BaZnSe2 (P3m1) and pressure: a step-by-step search for a wanted mean nearest-neighbour distance

Our question is at what pressure the mean nearest-neighbour distance of BaZnSe2 (P3m1) reaches 2.627 Å, allowing a tolerance of 0.002 Å. To answer it, we run calculations with PBE in VASP. Only 0, 0.5, 1, 1.5 and 2 GPa are available as settings for the runs, and any answer must be chosen from among them.

The first run is made at 0 GPa and gives a value of 2.658 Å.

Since the result so far is too high and since pressure usually brings the atoms closer together, the sensible next step is 1 GPa. Running it gives 2.636 Å.

Using a straight line through the last two points, we estimate that the target lies at about 1.41 GPa. The run at 1.5 GPa, the nearest available setting, yields 2.627 Å.

The result lies within the tolerance, which means the search is finished. Reaching 2.627 Å took three runs.

All the runs from this walk-through are gathered in the next table, listed from first to last.

| pressure (GPa) | mean nearest-neighbour distance (Å) |
|---|---|
| 0 | 2.658 |
| 1 | 2.636 |
| 1.5 | 2.627 |